The question is which of 15 crystals that contain hafnium reaches a shear modulus of 144.9 GPa, within 6.0 GPa. We answer it by calculating one candidate after the other with PBEsol in VASP.

We start from values of volume per atom that were already calculated for every candidate:

```
candidate     structure  volume per atom (Å³)
Hf2PC             P-3m1                14.771
MgHf2B6            R-3m                 9.693
ZrHf2SnO8          Pmmm                12.425
HfCd             P4/nmm                20.602
HfSnPb2O6        P4/mmm                13.695
HfSiS4         I4_1/amd                20.381
HfOs          CsCl type                16.684
Ba2ZrHfO6        P4/mmm                14.529
HfMo2C3           P-3m1                10.748
ZrHf2TiN4         I-4m2                11.036
Zr2Hf3N5         I4/mmm                11.513
Hf2CN4            P-3m1                12.053
HfPtGe     half-Heusler                18.914
HfPt          CsCl type                17.756
HfTaC2            P-4m2                14.592
```

Earlier results for crystals that contain hafnium show that those with a larger volume per atom mostly have a lower shear modulus. We use this to guide the choice.

1. Our first candidate, HfPtGe, has a shear modulus of 66.3 GPa.
2. Since we are below the target, we choose a crystal with a smaller volume per atom. HfSnPb2O6, at 13.695 Å³, gives 89.0 GPa.
3. The value lies below the target. Moving to a smaller volume per atom, we calculate HfMo2C3, whose volume per atom is 10.748 Å³, and get 148.8 GPa.

This is the crystal we were looking for, and the search ends here after three runs.